Identifying a crystal with a specified bulk modulus among crystals that contain arsenic

A search was undertaken among 9 crystals that contain arsenic for a bulk modulus of 67.5 GPa, within 5.0 GPa. Candidates are treated individually, with MACE-MPA-0 in MACE 0.3.16.

Earlier calculations give the following values of the mean nearest-neighbour distance for the candidates.

```
candidate    structure  mean nearest-neighbour distance (Å)
Al4As3P           Pmm2                                 2.43
Sc2ZrAs2SeS       Pmmm                                 2.65
Mn3Co3As2P         P-6                                 2.33
K6BiAs          P4/mmm                                 3.61
Al2In3As5         Imm2                                 2.54
Al4B2As5P           Cm                                 2.25
Al4GaAsP4           Cm                                 2.38
Fe3Rh3AsP2          Pm                                 2.34
RbPb2AsBr2       P-6m2                                 3.24
```

Earlier results for crystals that contain arsenic show that those with a larger mean nearest-neighbour distance mostly have a lower bulk modulus, and this guides the choice of candidates.

The search started from K6BiAs, for which the calculated bulk modulus is 13.2 GPa. Since the value falls short of the target, the next candidate was chosen with a smaller mean nearest-neighbour distance. This is RbPb2AsBr2, at 3.24 Å, and the result was 23.8 GPa. The result lies below the target. Accordingly, Sc2ZrAs2SeS was selected, whose mean nearest-neighbour distance of 2.65 Å is smaller. Its calculation yielded 77.8 GPa. The search now ends without a result. According to the results so far and the rule that directed the search, a mean nearest-neighbour distance between 2.65 Å and 3.24 Å would be needed. None of the candidates not yet tried has a value in that range. The closest result belongs to Sc2ZrAs2SeS, with 77.8 GPa.